Search over biaxial strain in the (001) plane for a target density in ZrCo2Si2 (I4/mmm)

We run SIESTA 5.4.2 with PBE at several values of the biaxial strain in the (001) plane until the density of ZrCo2Si2 (I4/mmm) lies within 0.02 g/cm³ of 6.61 g/cm³. We restrict the calculations to the settings -2, -1, 0, +1 and +2 %, since the setup admits no others.

We start at 0 % and obtain 6.45 g/cm³. The current value is too low. Since stretching a crystal usually lowers its density, the search moves to -2 %, which gives 6.62 g/cm³. This lies within the tolerance, and the search ends after two runs. Between the runs, linear interpolation puts the exact value of 6.61 g/cm³ near -1.88 %.